### Identifying, among crystals that contain nitrogen, a crystal with a given effective electron mass

The question is which of 8 crystals that contain nitrogen has an effective electron mass of 0.79 mₑ, within 0.01 mₑ. The effective electron mass is calculated with r2SCAN in Quantum ESPRESSO, one candidate at a time. The underlying structures are those obtained from an earlier relaxation with rev-vdW-DF2.

The table below lists the candidates together with their band gap, taken from earlier calculations.

```json
[
  {"candidate": "ScB2N3", "structure": "Fmm2", "band gap (eV)": 1.085},
  {"candidate": "BN", "structure": "P-6m2", "band gap (eV)": 4.944},
  {"candidate": "AlN", "structure": "P-6m2", "band gap (eV)": 2.156},
  {"candidate": "BN", "structure": "P6_3/mmc", "band gap (eV)": 4.153},
  {"candidate": "AlBN2", "structure": "P3m1", "band gap (eV)": 2.515},
  {"candidate": "AlBN2", "structure": "Pmma", "band gap (eV)": 2.734},
  {"candidate": "AlN", "structure": "P6_3/mmc", "band gap (eV)": 2.226},
  {"candidate": "AlB2N3", "structure": "Fmm2", "band gap (eV)": 3.386}
]
```

In earlier results for crystals that contain nitrogen, the band gap and the effective electron mass mostly rise together, and this relation guided which candidate came next. Starting with AlN (P-6m2), the calculation gives an effective electron mass of 0.21 mₑ. This is too low, so a crystal with a larger band gap is taken next: BN (P-6m2), with a band gap of 4.944 eV. It gives 0.79 mₑ. This crystal is therefore the one that was sought, and the search ended there.